Search for a prescribed density among crystals of space group C2/m

Which of 9 crystals of space group C2/m has a density of 9.55 g/cm³, within 0.10 g/cm³? We calculate the density one candidate at a time with r2SCAN in VASP 6.6.1.

Known values of mean atomic mass for all candidates are given below.

| candidate | mean atomic mass (u) |
|---|---|
| Ca2TaBiO6 | 56.6 |
| TaAsP | 95.6 |
| Zr2Hf3TiN6 | 70.8 |
| HfMoAs2O2 | 76.0 |
| Sr2CuAuO4 | 62.5 |
| Ta3WC4 | 96.8 |
| HfCdO3 | 67.8 |
| Sc2AlAg3O6 | 44.7 |
| Hf3SnO8 | 65.2 |

For crystals of space group C2/m, earlier results link a higher mean atomic mass mostly to a higher density. This guides the selection.

The first candidate, HfMoAs2O2, gives 7.72 g/cm³. Since the value lies below the target, we turn to TaAsP, whose mean atomic mass is higher at 95.6 u. It gives 9.29 g/cm³. The result falls short of the target. Next is Ta3WC4, with a higher mean atomic mass of 96.8 u, which yields 14.60 g/cm³. No untried candidate has a mean atomic mass between 95.6 u and 96.8 u, the interval implied by the results so far and by the rule guiding the search. The search therefore ends without a match. The closest result is 9.29 g/cm³, for TaAsP.